Finding the pressure that gives Y3Si6N11 (P4bm) a chosen density

Let's find the pressure at which the density of Y3Si6N11 (P4bm) hits 4.315 g/cm³, within 0.020 g/cm³. We use MACE 0.3.16 with MACE-MPA-0+D3(BJ) for each run. Keep in mind that runs are possible only at 0, 3, 6, 9 and 12 GPa, and at no other setting.

First we try 0 GPa. The result is 4.158 g/cm³. Here the physics tells us where to go: pressure raises the density. Our value is too low, so we step to 6 GPa and get 4.320 g/cm³.

This is close enough to 4.315 g/cm³, and we can stop after two runs. Interpolating between the runs, the value of exactly 4.315 g/cm³ would sit at about 5.81 GPa.